At which biaxial strain in the (001) plane does the band gap of CdTe (zinc blende) come to 0.51 eV, within a tolerance of 0.01 eV? Calculations with WC, carried out in FLEUR, are used to answer this. Prior to these calculations, the crystal structures were relaxed with PBEsol. Runs were possible at 0, +0.5, +1 and +1.5 % only, and the discussion below is confined to these settings.

The search begins at 0 %, where the result is 0.61 eV. The value obtained at the extreme setting used first is too high. This leaves only the settings on one side to be examined, beginning with +1 %, for which the calculation gives 0.54 eV.

Linear estimation from the two latest runs suggests a setting of about +1.43 %. The nearest available choice, +1.5 %, is calculated next and yields 0.51 eV. With this result, the target of 0.51 eV is met within the tolerance, and the search concludes after three runs.

In summary, the complete sequence of runs is set out in the following table.

| strain (%) | band gap (eV) |
|---|---|
| 0 | 0.61 |
| 1 | 0.54 |
| 1.5 | 0.51 |